At which pressure does the band gap of Sr2TiSnO6 (P4/mmm) reach 1.97 eV, within 0.01 eV? Calculations with vdW-DF-C09 in SIESTA 5.4.2 are used to answer this. Calculations are available at 0, 2, 4 and 8 GPa and at no other settings.

A first calculation is made at 0 GPa and returns 1.92 eV. The first run was placed at one end of the range of settings, and its result came out too low. Only settings on one side are left to try, so the search moves to 4 GPa, which gives 1.97 eV. This lies within the tolerance of the target, and the search ends after two runs.